### Screening of crystals that contain gallium for a given shear modulus

The question is which of 14 crystals that contain gallium has a shear modulus of 56 GPa, within 2 GPa. The shear modulus is calculated for one candidate at a time with MACE-MPA-0 in MACE. The table below lists the formation energy of each candidate, as obtained in earlier calculations.

```
candidate            formation energy (eV/atom)
Ca2GaOsO6 (Fm-3m)                       -2.0872
ScTaGa2Pt2 (Pmc2_1)                     -0.7630
Al2Ga3InSb4As2 (Cm)                     -0.2066
GaCuS2 (P3m1)                           -0.5080
GaInSbN (R3m)                            0.0855
YSc2GaN4 (R-3m)                         -1.3623
Ga4Te2SeS (Pm)                          -0.4110
LaGa5Co (P4/mmm)                        -0.4492
Al2Ga3Sb3As2 (R3m)                      -0.2362
GaInBi2S6 (P-6m2)                       -0.3857
Ga2In3Sb4As (R3m)                       -0.1212
Sc2GaCo (P4/mmm)                        -0.5027
Ga3InB2P6 (C2)                          -0.1944
Ga3P2N (Cmc2_1)                         -0.3223
```

Earlier results for crystals that contain gallium show that those with a higher formation energy mostly have a lower shear modulus. This guides the choice of candidates. For LaGa5Co, the first candidate, the result is 51 GPa. This is below the target, so a crystal with a lower formation energy is taken next. The choice is GaCuS2, whose formation energy is -0.5080 eV/atom, and it gives 25 GPa. Contrary to the rule of thumb, the calculation for GaCuS2 moved the result away from the target. The formation energy is thus not all that matters, and further candidates are examined. Since the value falls short of the target, the next candidate should have a lower formation energy. The calculation for YSc2GaN4, whose formation energy is -1.3623 eV/atom, gives 97 GPa. From the last two results, a straight line gives a formation energy of about -0.8758 eV/atom as the estimate for the target. The candidate closest to it among those remaining is ScTaGa2Pt2 (-0.7630 eV/atom), for which the calculation gives 57 GPa. This lies within the tolerance, and the crystal is accordingly the one being looked for.